Question: which of 9 sheets that contain selenium has a band gap of 0.33 eV, within 0.02 eV? We calculate the band gap one candidate at a time, using RPBE+D3 in GPAW. We already have mean nearest-neighbour distances for all candidates from earlier calculations. They are listed below.

```
candidate,form,mean nearest-neighbour distance (Å)
Bi2Te2Se,2 layers,3.04
SnSeS,single layer,2.66
GeSeS,single layer,2.50
InSbTe2Se,single layer,2.95
SnSe2,single layer,2.75
Ge3SnSe4S4,single layer,2.53
SbAsTe2Se,single layer,2.90
GeSnSe2S2,single layer,2.54
GeSn3Se4S4,single layer,2.58
```

The choice is guided by earlier results for sheets that contain selenium. They show that a larger mean nearest-neighbour distance mostly comes with a larger band gap.

The first candidate is GeSn3Se4S4. Its band gap comes out as 0.62 eV. Too high. We move to a smaller mean nearest-neighbour distance and try GeSeS (2.50 Å). The result is 0.20 eV. A straight line through the last two results puts the target at a mean nearest-neighbour distance of about 2.52 Å. Of the remaining candidates, Ge3SnSe4S4 comes nearest (2.53 Å). It gives 0.34 eV. This is the crystal the search was after. It took three runs to find it.